We want to find the biaxial strain in the (010) plane at which Ni2SiGe (Pmc2_1) has a volume per atom of 12.566 Å³, with a tolerance of 0.010 Å³. To do this, we run PET-MAD-S 1.6 calculations in UPET at several settings. The available settings are -1, -0.5, 0, +0.5 and +1 %. Any answer therefore has to be one of these values.

The first run, at 0 %, gives 12.619 Å³.

The result so far is too high. Since stretching a crystal usually gives it more volume, the next setting should lie on the side that corrects this, so we ran -0.5 %, which gave 12.565 Å³.

This meets the target within the tolerance, and the search stops here. All together, two runs were made.

To reach 12.566 Å³ exactly, one would need about -0.491 %, as interpolation between the runs shows.